At which biaxial strain in the (100) plane does the strain normal to the plane of Cd2SnO4 (Pbam) come to -1.86 %, within 0.20 %? This is determined with HSE06 in the unnamed plane-wave code. No settings other than -2.4, -1.2, +1.2 and +2.4 % were considered in the runs.

At -1.2 %, the first run yields 0.99 %.
It is known that a crystal that is stretched in a plane usually gets thinner across it. As the current value is too high, +1.2 % is run next and gives -0.98 %.
Linear estimation from the last two results gives about +2.3 %. At +2.4 %, the nearest setting available, -1.87 % is obtained.
With this, the tolerance is satisfied. In total, three runs were made.